Which biaxial strain in the (001) plane gives Sc2AlInN4 (Pmm2) a density of 5.347 g/cm³ within 0.009 g/cm³? Runs with SevenNet-l3i5 in SevenNet 0.13.0 answer this. Of all settings, only -2.4, -1.6, -0.8 and 0 % can be used for runs.

The first run, at −2.4 %, gives 5.468 g/cm³.

Current value: too high. Because stretching a crystal usually lowers its density, the search moves to −0.8 % and obtains 5.353 g/cm³.

That matches 5.347 g/cm³ within tolerance, and the search stops here, after two runs.